The task is to find the biaxial strain in its plane at which the band gap of Zr2Se3S (single layer) reaches 1.064 eV, within 0.030 eV. We answer it with MS2 calculations in GPAW. Calculations are available only at -3, -1.5, 0, +1.5 and +3 %, so the answer has to be chosen from among these settings.

A first calculation at 0 % yields 0.815 eV. The value is below the target, but one run alone does not show the direction, so we try +3 % next and obtain 1.169 eV. Drawing a straight line through the last two results, we expect the target near +2.1 %. We therefore run at +1.5 %, the closest available setting, and obtain 1.001 eV. The search therefore stops without success. The results for +1.5 % and +3 %, two neighbouring settings, enclose 1.064 eV, but neither is within the tolerance. We report +1.5 % as the closest, with 1.001 eV, and note that a straight line between the two results reaches the target at about +2.1 %.